Which of 11 crystals of four elements has a formation energy of -0.5765 eV/atom, within 0.1000 eV/atom? We calculate the formation energy with PBEsol in Quantum ESPRESSO, one candidate at a time.

The starting point is the mean nearest-neighbour distance of each candidate, which earlier calculations supply as follows.

| candidate | mean nearest-neighbour distance (Å) |
|---|---|
| CdNiHg2Pb2 (R-3m) | 2.69 |
| SrPb3Se2S2 (R-3m) | 3.00 |
| VCu3SeS3 (R3m) | 2.24 |
| K2InCuCl6 (Fm-3m) | 2.66 |
| Zr2TiSi3O12 (P2) | 1.69 |
| TiNbSi2Ge2 (F222) | 2.57 |
| AlGa2In3Sb6 (P31m) | 2.70 |
| Ba2MgB2O6 (R-3m) | 1.70 |
| Zr3HfAl2C2 (P3m1) | 2.45 |
| K2SrTa2O7 (I4/mmm) | 2.14 |
| Li2HClO (Pnma) | 1.61 |

Within crystals of four elements, a crystal with a larger mean nearest-neighbour distance mostly also has a higher formation energy, according to earlier results. The choice of the next candidate rests on this.

We begin with Zr2TiSi3O12, which gives -3.0242 eV/atom.

This result is too low, so we turn to a crystal with a larger mean nearest-neighbour distance: AlGa2In3Sb6, whose mean nearest-neighbour distance is 2.70 Å. It gives -0.0656 eV/atom.

Drawing a straight line through the two latest results, we expect the target at a mean nearest-neighbour distance of roughly 2.53 Å. TiNbSi2Ge2, with 2.57 Å, lies nearest among the rest. It yields -0.5576 eV/atom.

The result meets the target of -0.5765 eV/atom, so this crystal is the one sought.